At which strain along [110] under uniaxial stress does the minimum direct gap of RbCl (CsCl type) reach 6.489 eV, within 0.006 eV? Calculations with HSE06@PBE in GPAW 26.7.0 answer this. The geometries used here were relaxed with another method, PBEsol. The choice of setting is limited to 0, +1.2, +2.4 and +3.6 %.

Start at 0 %. The result is 6.528 eV.

The first value was too high, and it came from an end setting. Only one direction is open. The next run uses +2.4 % and gives 6.450 eV.

A straight line through the last two runs reaches the target at about +1.2 %. The nearest available setting is +1.2 %. It gives 6.489 eV.

This is within the tolerance of the target value. We stop here after three runs.